At what biaxial strain in the (100) plane is the mean nearest-neighbour distance of WMo (Cmmm) equal to 2.7430 Å, within 0.0020 Å? We answer with PBE runs in Quantum ESPRESSO 7.5. Runs are possible only at -3, -2, -1 and 0 %.

The first run, at -3 %, gives 2.7090 Å. The value is too low. We know that stretching a crystal usually moves its atoms apart, so -2 % is the setting to try, and it yields 2.7193 Å.

The last two runs, joined by a straight line, meet the target at about +0.3 %. At 0 %, the nearest setting, the result is 2.7430 Å. Close enough to 2.7430 Å, within the tolerance. Done.